The question here is at which pressure the change in volume per atom of SrF2 (fluorite) reaches -5.42 %, within 0.30 %. I answered it with PBE calculations in VASP. I could run the calculations only at the following settings: 2, 4, 6 and 8 GPa.

I began at 2 GPa, which gave -2.82 %. Since the first result, taken at the outermost setting, was too high, only one direction was left to explore. The next run used 6 GPa and returned -7.39 %. According to a linear estimate, the target lies at about 4.3 GPa. The run at 4 GPa, as close to this as the settings allow, gave -5.26 %. This falls within the tolerance, and the search was complete.